**Screening crystals that contain gold for a target maximum zone-centre phonon frequency without LO shift**

The search covered 12 crystals that contain gold, and the aim was a maximum zone-centre phonon frequency without LO shift of 936.44 cm⁻¹, within 20.00 cm⁻¹. The maximum zone-centre phonon frequency without LO shift was obtained for each candidate in turn with MACE-MPA-0 in MACE. The table below lists the mean nearest-neighbour distance of the candidates, taken from earlier calculations.

| candidate | structure | mean nearest-neighbour distance (Å) |
|---|---|---|
| AlAu2 | I4/mmm | 2.770 |
| InAu2Sb | Pmmn | 2.849 |
| In2Ni2Au | P3m1 | 2.614 |
| In4Co7Au | P2/m | 2.579 |
| AlNi2Au | F-43m | 2.580 |
| YCdAu2 | Heusler | 3.035 |
| La3Au3As4 | I-43d | 2.841 |
| CoAuAs2S2 | P2_1 | 2.355 |
| LuYAu6 | R-3m | 2.937 |
| Ba2LaAu3O7 | Pmmm | 2.242 |
| LaTi2AuO6 | P4/mmm | 2.109 |
| Ti2AlAuO6 | Pmm2 | 1.843 |

Previous results had indicated that, among crystals that contain gold, a larger mean nearest-neighbour distance usually meant a lower maximum zone-centre phonon frequency without LO shift, and candidates were chosen with this in view. For In4Co7Au, the first candidate, the maximum zone-centre phonon frequency without LO shift was 235.01 cm⁻¹. As the value was below the target, Ti2AlAuO6 was calculated next, having a smaller mean nearest-neighbour distance, 1.843 Å. It gave 940.74 cm⁻¹. This crystal was therefore the one sought, and the search ended after two runs.